At which biaxial strain in the (001) plane does the mean nearest-neighbour distance of CaH2CClO3 (C2/m) come to 1.4178 Å, within 0.0010 Å? This is answered with PBEsol in VASP 6.6.1. The available runs are limited to -2, -1, 0, +1 and +2 %.

The search starts at 0 %. This gives 1.4120 Å. The result so far is too low. Since stretching a crystal usually moves its atoms apart, the next setting is +2 %. It gives 1.4225 Å. A linear estimate from the last two runs puts the target near +1.1 %. The closest available setting is +1 %, which gives 1.4173 Å. This lies close enough to the target of 1.4178 Å. The search stops after three runs.